The aim here is to find the pressure at which Rb2SnCl6 (Fm-3m) has a lattice parameter a of 9.827 Å, within 0.010 Å. The lattice parameter a was calculated with PBEsol in GPAW. The setting can take only the values 0, 0.5, 1, 1.5 and 2 GPa, and no other values were available for the calculations.

Starting at 1 GPa, we obtain 9.868 Å. At this point the value is too high. It is known that pressure usually shortens the lattice parameters. Following this, we chose 2 GPa, which gives 9.731 Å. The linear estimate based on the last two runs is about 1.30 GPa. At 1.5 GPa, the nearest setting available, the result is 9.795 Å. None of the settings reaches the target of 9.827 Å within the tolerance. It lies between the results for the neighbours 1 GPa and 1.5 GPa. Of these, 1.5 GPa is closer, giving 9.795 Å, and a straight line between the two results reaches the target at about 1.28 GPa.